Biaxial strain in the (0001) plane as a control on the volume per atom of SiGe (wurtzite)

At which biaxial strain in the (0001) plane does the volume per atom of SiGe (wurtzite) reach 22.072 Å³, within 0.070 Å³? We answer this with PBEsol calculations in Quantum ESPRESSO 7.5. The calculations can be set up for the following settings and no others: 0, +1.2, +2.4 and +3.6 %.

The search begins at +3.6 %, with a result of 22.497 Å³.

The value so far is too high. Since stretching a crystal usually gives it more volume, the next run uses +2.4 %. It gives 22.067 Å³. This meets the target of 22.072 Å³ within the tolerance, and the search stops.